Among 12 films with (10-10) faces, a crystal is sought whose density of states near the Fermi level is 1.49 states/eV per atom ± 0.04 states/eV per atom. Candidates are calculated one by one with PBE in Quantum ESPRESSO 7.5.

The table lists the mean nearest-neighbour distance of each candidate as obtained in earlier calculations.

```
candidate            crystal structure                     film  mean nearest-neighbour distance (Å)
Al2Si(10-10)                 CdI2 type                   12.3 Å                               2.6879
RhBi(10-10)                  NiAs type                    3.6 Å                               2.7534
ZrRe2(10-10)                  P6_3/mmc                   13.7 Å                               2.7226
TiMoN2(10-10)                    P-3m1                    7.4 Å                               2.0813
Nb3Mn3Bi2As4(10-10)                  –   9 Å, Bi at the surface                               2.5622
ZnCo(10-10)                     P6/mmm                   15.5 Å                               2.4530
Sc2Pb(10-10)                  P6_3/mmc                   13.3 Å                               3.0103
HfN(10-10)                   NiAs type                   10.9 Å                               2.2309
TaNb3C2(10-10)                       –  11 Å, Ta at the surface                               2.1594
TaW2(10-10)                      P-3m1                   15.8 Å                               2.6948
La3ScIn2(10-10)                  P-3m1                   14.4 Å                               3.2630
TiFeS2(10-10)                    P-3m1                    8.7 Å                               2.3458
```

For films with (10-10) faces, earlier results indicate that the density of states near the Fermi level is mostly higher where the mean nearest-neighbour distance is larger. The search uses this as a guide.

1. Run 1: TiMoN2(10-10), 0.59 states/eV per atom.
2. The value is below the target, which calls for a larger mean nearest-neighbour distance. RhBi(10-10), at 2.7534 Å, gives 1.50 states/eV per atom.

This crystal is the one sought, and the search ends after two runs.